We look for the crystal among 15 crystals of space group P-3m1 whose density is 5.365 g/cm³, within 0.200 g/cm³, and calculate the density of one candidate at a time with PBE in VASP 6.6.1.

The following table gives the known mean atomic mass of all candidates.

\begin{tabular}{lr}
\hline
candidate & mean atomic mass (u) \\
\hline
Zr8Al2C3N3 & 53.9 \\
Nb2AlAsS4 & 52.0 \\
Ni5Te8 & 101.1 \\
Cs4TaBiF12 & 63.9 \\
Sn3SeS2 & 83.2 \\
Mg2CdSb2 & 80.9 \\
CaMg2Sb2 & 66.4 \\
Cd2PbSe3 & 111.5 \\
Cs3Sb2Cl9 & 68.7 \\
WMoN2 & 77.0 \\
Gd8Se3SO8 & 82.7 \\
LiGa2AgSi2 & 51.7 \\
Al6Co2CuIr3 & 76.7 \\
NbV2B2C & 38.1 \\
NaTi2O3 & 27.8 \\
\hline
\end{tabular}

Earlier results indicate that, within crystals of space group P-3m1, the density is mostly higher where the mean atomic mass is higher. This trend guides the selection.

A calculation for Ni5Te8, the first candidate, yields 7.650 g/cm³. The value lies above the target, and Mg2CdSb2, with a lower mean atomic mass of 80.9 u, comes next. The calculation yields 4.876 g/cm³. A straight line through the last two results puts the target at a mean atomic mass of about 84.5 u. Of the candidates left, Sn3SeS2 comes nearest with 83.2 u, and it gives 5.330 g/cm³. This crystal is the one the search looks for, so the search ends.